For GaS (P6_3/mmc), the number of layers is sought at which the ionisation energy equals 5.858 eV to within 0.030 eV. The calculations employ PBE+D3(BJ) and were run in GPAW. It should be noted that results can be obtained only at 1, 2, 3 and 4 layers.

The initial run was made at 1 layer and produced 6.313 eV. The first run used the setting at one end of the range, and its value came out too high. That leaves only the settings on one side, so 3 layers is tried next. It gives 5.852 eV. This value agrees with the target of 5.858 eV within the tolerance, and the search ends here.